Searching crystals of space group P-6m2 that contain nitrogen for a wanted lattice parameter a

Task: among 11 crystals of space group P-6m2 that contain nitrogen, find one with a lattice parameter a of 3.1659 Å, within 0.0200 Å. Each candidate is calculated separately with LDA in CP2K. Each candidate's mean atomic mass is given below. It does not need to be calculated:

```
candidate  mean atomic mass (u)
Ga6PN5                    43.28
Zr4AlInN2                 66.84
AlGa5N6                   38.30
Ga2PN                     46.11
AlB3P2N2                  18.67
B6PN5                     13.82
CdSiN2                    42.13
Al6PN5                    21.91
ZnGeN2                    41.51
Sc3AlN4                   27.23
AlBSbN                    43.39
```

To pick the next candidate, we use a trend seen in earlier results for crystals of space group P-6m2 that contain nitrogen: a higher mean atomic mass mostly comes with a larger lattice parameter a.

We start with ZnGeN2. Its lattice parameter a comes out as 3.2028 Å. With the value above the target, AlGa5N6 is chosen for its lower mean atomic mass of 38.30 u. It yields 3.1767 Å. Since the result lies within the tolerance, the search is over and this crystal is the one sought.